### A target elastic constant C11 among crystals that contain carbon

We search 13 crystals that contain carbon for an elastic constant C11 of 382 GPa within 10 GPa, calculating each candidate separately with PET-OMAD-S in UPET.

Each candidate already has a formation energy from earlier calculations. The table collects these values.

| candidate | formation energy (eV/atom) |
|---|---|
| Nb4CN3 (R-3m) | -1.078 |
| WC (WC type) | -0.236 |
| Hf2TaC3 (I4/mmm) | -0.941 |
| HfTiNb2C2N2 (P3m1) | -1.167 |
| W2SiC (P-6m2) | -0.124 |
| NbSi7C8 (P3m1) | -0.163 |
| TaNb5C6 (P-6m2) | -0.254 |
| Si3SnC4 (R3m) | 0.112 |
| TiTa2NbC4 (R3m) | -0.767 |
| Si5C3 (P-43m) | 0.131 |
| TiTa2MoC2 (P3m1) | -0.579 |
| GeSnPbC (P3m1) | 0.752 |
| SiGePbC (P3m1) | 0.674 |

In earlier results, crystals that contain carbon whose formation energy is higher mostly show an elastic constant C11 that is lower. The choice of candidates relies on this.

The search begins with NbSi7C8, which gives 419 GPa.

Too high, so we choose W2SiC, whose formation energy is higher at -0.124 eV/atom. Its result is 429 GPa.

Against the rule of thumb, W2SiC lands further from the target. The formation energy alone does not decide the outcome. Since the value is too high, we move to a higher formation energy and calculate Si3SnC4 (0.112 eV/atom), which yields 384 GPa.

The result falls within the tolerance of the target, so this crystal is the one sought, found after three runs.